# Dy2Hf2O7 (Fd-3m): finding the strain along [110] under uniaxial stress that gives a chosen volume per atom

For Dy2Hf2O7 (Fd-3m), the volume per atom depends on the strain along [110] under uniaxial stress. Runs with PET-OMat-S in UPET are used to find where it equals 13.217 Å³, within 0.005 Å³. Calculations can be run only at the settings 0, +0.5, +1 and +1.5 %.

A first calculation at 0 % gives 13.149 Å³.

The current value is too low. Since stretching a crystal usually gives it more volume, the setting should move accordingly. The next run uses +1 %. Its value is 13.214 Å³.

This meets the target of 13.217 Å³ within the tolerance. The search stops after two runs.